Screening crystals that contain germanium for a target band gap

The task is to identify, among 10 crystals that contain germanium, a crystal whose band gap equals 4.0 eV within 0.2 eV. Calculations are performed with PBE in GPAW with local orbitals for one candidate at a time. The geometries entering the calculations had been obtained earlier by relaxation with PBEsol. The table below gives the known mean atomic mass of all candidates.

```json
[
  {"candidate": "GeO2", "structure": "P4_12_12", "mean atomic mass (u)": 34.88},
  {"candidate": "Pt2Ge", "structure": "P-62m", "mean atomic mass (u)": 154.26},
  {"candidate": "Si3GeO8", "structure": "C2", "mean atomic mass (u)": 23.74},
  {"candidate": "GeF2", "structure": "P4_12_12", "mean atomic mass (u)": 36.88},
  {"candidate": "Si2GeN4", "structure": "P2_1/m", "mean atomic mass (u)": 26.40},
  {"candidate": "Ge2SiN4", "structure": "Pm", "mean atomic mass (u)": 32.77},
  {"candidate": "Ge2TeSe", "structure": "R-3m", "mean atomic mass (u)": 87.96},
  {"candidate": "GeSnPb6", "structure": "Amm2", "mean atomic mass (u)": 179.32},
  {"candidate": "HfTiSiGeO8", "structure": "I-4m2", "mean atomic mass (u)": 37.92},
  {"candidate": "SnGeSiC", "structure": "P3m1", "mean atomic mass (u)": 57.86}
]
```

In earlier results for crystals that contain germanium, those with a higher mean atomic mass have mostly shown a smaller band gap, and the selection of candidates relies on this. The first candidate is Pt2Ge, for which the band gap comes out as 0.0 eV. The result is below the target, so we continue with GeF2, a candidate with a lower mean atomic mass (36.88 u), and obtain 3.9 eV. The crystal therefore matches the target within the tolerance and is the one the search was looking for.